We look for a crystal among 12 crystals that contain tellurium with a minimum direct gap of 1.5 eV, to within 0.1 eV. Each candidate is calculated separately, using SCAN in VASP 6.6.1. All structures were first relaxed with r2SCAN+D3(BJ) and then used as they were.

The table below lists the mean atomic mass of each candidate, which is already known.

| candidate | mean atomic mass (u) |
|---|---|
| HgPbTe2 (R3m) | 166 |
| BiSb3Te2Se4 (Pm) | 115 |
| W4Te3Se5 (Cm) | 126 |
| CdMoTeO6 (P-42_1m) | 48 |
| Bi3SbTe6 (Pm) | 151 |
| MoTeS (R3m) | 85 |
| TeH2O4 (P2_12_12_1) | 28 |
| In2TeSe (P3m1) | 109 |
| Bi2Sb2Te5S (Cm) | 133 |
| Al8Te2Se3S3 (Cm) | 50 |
| W2Mo2TeSe7 (Pm) | 103 |
| GaTlTeSe (R3m) | 120 |

To choose the next candidate, the workflow relies on earlier results for crystals that contain tellurium: in these, a higher mean atomic mass mostly comes with a smaller minimum direct gap.

1. The search begins with In2TeSe, whose minimum direct gap is 0.4 eV.
2. The result is below the target. We move to a crystal with a lower mean atomic mass, Al8Te2Se3S3 at 50 u, and obtain 1.5 eV.

Since this matches 1.5 eV within the tolerance, the search ends with this crystal.